Which biaxial strain in the (10-10) plane gives Fe2Ni (CdI2 type) a density of 8.37 g/cm³, within 0.01 g/cm³? Each run is a PBEsol calculation in SIESTA. Only the settings -0.75, 0, +0.75 and +1.5 % are open for runs.

Starting at 0 %, the result is 8.51 g/cm³.

The value so far is too high. Since stretching a crystal usually lowers its density, the next setting is +1.5 %, which gives 8.37 g/cm³. This meets the target within the tolerance, and no further runs are needed.